The question for GeSb2Te2S2 (R3m) is at which biaxial strain in the (0001) plane its mean nearest-neighbour distance reaches 2.877 Å, within 0.002 Å. We answer it with rVV10 calculations in the unnamed code. Runs exist for 0, +1, +2 and +3 % and for no other settings, so the question has to be answered on this grid.

The first run, at 0 %, gives 2.867 Å.
Our current result is too low. We know from physics that stretching a crystal usually moves its atoms apart. This points to +1 % as the next setting, and the calculation gives 2.877 Å.
This agrees with the target within the tolerance, which concludes the search.